## Finding a crystal with a given mean nearest-neighbour distance among crystals of three elements

The question is which of 12 crystals of three elements has a mean nearest-neighbour distance of 2.846 Å within 0.030 Å. To answer it, we calculate the mean nearest-neighbour distance with r2SCAN in the unnamed code, taking the candidates one by one. For each candidate the mean atomic mass is already known, as the following table shows.

\begin{tabular}{lrr}
\hline
candidate & structure & mean atomic mass (u) \\
\hline
Cs2ZrF6 & Fm-3m & 52.34 \\
Zn6GeSn & Pmm2 & 72.95 \\
Al4NiPt3 & R3 & 93.98 \\
SrSnS3 & Pnma & 60.50 \\
Cd2HgS3 & Cmc2\_1 & 86.93 \\
TaWMo & P3m1 & 153.58 \\
AuPd5C2 & C2 & 94.14 \\
ZrTiN & Pmn2\_1 & 51.03 \\
BaSrTe2 & R-3m & 120.04 \\
In2TeS & Fmmm & 97.32 \\
Lu2GeTe & I-42d & 137.54 \\
MgZn3O4 & P3m1 & 35.56 \\
\hline
\end{tabular}

Within crystals of three elements, earlier results show that a larger mean nearest-neighbour distance is mostly found together with a higher mean atomic mass, and we let this guide the choice.

1. For the first candidate, MgZn3O4, the mean nearest-neighbour distance comes to 1.970 Å.
2. As the last result is too low, we pick BaSrTe2, whose mean atomic mass of 120.04 u is higher, and find 3.414 Å.
3. By a linear estimate from the last two results, the target should lie at a mean atomic mass of about 86.81 u. The candidate left that comes nearest is Cd2HgS3, with 86.93 u, and its result is 2.547 Å.
4. The straight line through the two most recent results reaches the target at a mean atomic mass of about 98.35 u. Choosing the nearest remaining crystal, In2TeS with 97.32 u, we find 2.829 Å.

This crystal thus meets the target of 2.846 Å within the tolerance, and the search is complete after four runs.